## Matching a set electron affinity within films that contain tellurium

Target: an electron affinity of 4.081 eV, give or take 0.040 eV. Candidates: 10 films that contain tellurium. Method: LDA in GPAW, one crystal per run. Before these calculations, the structures had been relaxed with r2SCAN. Known band gaps of the candidates, from earlier calculations:

| candidate | crystal structure | film | band gap (eV) |
|---|---|---|---|
| HgTe(110) | zinc blende | 11.5 Å | 0.3 |
| Zn3TeSeS(100) | Imm2 | 8.1 Å | 1.5 |
| Pb4Te2SeS(010) | C2/m | 8.8 Å | 1.0 |
| MgZn2Te3(11-20) | P3m1 | 6.5 Å | 1.8 |
| SnPbTe2(110) | P4/mmm | 9.6 Å | 0.3 |
| Ga2Te5(100) | I4/m | 7.9 Å | 1.2 |
| Cd2HgTe2Se(11-20) | P3m1 | 9.0 Å | 1.0 |
| CdSiTeC(11-20) | R3m | 7.8 Å | 0.7 |
| Pb3TeSe2(001) | Immm | 13.2 Å | 0.8 |
| BaTeO3(001) | P2_1/m | 20.3 Å | 2.7 |

Among films that contain tellurium, a larger band gap has mostly gone with a smaller electron affinity in earlier results, so the search uses that. MgZn2Te3(11-20) first. Its electron affinity is 3.794 eV. Below target. Next is Zn3TeSeS(100), with a smaller band gap of 1.5 eV. Result: 4.084 eV. Zn3TeSeS(100): 4.084 eV, on target. In total, two runs.